Which of these 11 crystals that contain magnesium reaches a minimum direct gap of 2.92 eV, within 0.20 eV? Candidates are calculated singly with SCAN in GPAW 26.7.0. The geometries come from an earlier relaxation with another method, PBEsol.

The table below lists the mean atomic mass of each candidate, known in advance.

| candidate | structure | mean atomic mass (u) |
|---|---|---|
| MgO | wurtzite | 20 |
| CaMgC2O6 | R-3 | 18 |
| MgAl2C2 | P-3m1 | 20 |
| MgO | rock salt | 20 |
| MgHg2SeS2 | P3m1 | 95 |
| MgGeO2 | Cmc2_1 | 32 |
| MgZn3S4 | P3m1 | 44 |
| MgZnO2 | P3m1 | 30 |
| MgPb2SeS2 | P-3m1 | 97 |
| MgCdSn2O6 | R3 | 47 |
| Mg3ZnSe4 | P-6m2 | 57 |

Guide: in earlier results for crystals that contain magnesium, the minimum direct gap is mostly smaller where the mean atomic mass is higher.

1. The search begins with CaMgC2O6, giving 6.17 eV.
2. The result is above the target, so we move to a higher mean atomic mass and take MgCdSn2O6, at 47 u. Result: 2.43 eV.
3. Linear estimate from the last two results: a mean atomic mass of about 43 u. The closest remaining candidate is MgZn3S4, at 44 u. It gives 2.90 eV.

The search ends here: this crystal is the one sought, after three runs.